### Ba2SrO3 (P-3m1): the pressure that gives a chosen change in volume per atom

This section asks which pressure gives Ba2SrO3 (P-3m1) a change in volume per atom of -1.341 %, within 0.200 %, and answers it with PW91 calculations in GPAW. Calculations can be done at 1, 2, 3 and 4 GPa and at no other setting.

The first run, at 4 GPa, gives -4.720 %. A value that is too low at the outermost setting leaves a single direction open. The search therefore continues with 2 GPa and obtains -2.514 %.

The last two runs, joined by a straight line, point to about 0.9 GPa. At 1 GPa, the nearest setting available, the result is -1.301 %. The result lies close enough to -1.341 %, so the search stops after three runs.